### The band gap across crystals of space group Cmc2_1 and the search for a desired value

Which of 8 crystals of space group Cmc2_1 attains a band gap of 0.957 eV, within a tolerance of 0.040 eV? Candidates are calculated in turn, at the r2SCAN+D3(BJ) level in the unnamed code. The table below lists the volume per atom of each candidate, taken from calculations carried out previously.

```
candidate	volume per atom (Å³)
In2S3	23.8
K2S3	26.3
K2Se3	29.8
GaInTe3	32.2
In2Te3	34.0
In2Se3	27.3
PNF2	13.4
In2O3	12.3
```

The choice is guided by earlier results for crystals of space group Cmc2_1, in which the band gap is mostly smaller where the volume per atom is larger.

Starting with K2S3, one obtains a band gap of 1.596 eV.

The value lies above the target, and In2Se3, whose volume per atom of 27.3 Å³ is larger, is tried next. The result is 1.020 eV.

This is too high, so a crystal with a larger volume per atom is taken next: K2Se3, whose volume per atom is 29.8 Å³. It gives 0.951 eV.

The result agrees with the target of 0.957 eV to within the tolerance, so this crystal is the one required.